Calculations with Stillinger-Weber in LAMMPS 22 Jul 2025 were made to find at which biaxial strain in the (0001) plane the maximum zone-centre phonon frequency without LO shift of Cd5Se2S3 (R3m) would come to 365.6 cm⁻¹, with a tolerance of 0.7 cm⁻¹. Calculations could be performed at -1, 0, +1 and +2 %, and at these settings alone.

A first run was made at 0 %. It gave 370.3 cm⁻¹.

The value was too high. Since one run alone did not indicate the direction, a second one followed at +1 %, giving 365.5 cm⁻¹.

This met the target: at +1 %, the value was 365.5 cm⁻¹, after two runs in all.

By interpolation between the runs, exactly 365.6 cm⁻¹ corresponded to about +0.98 %.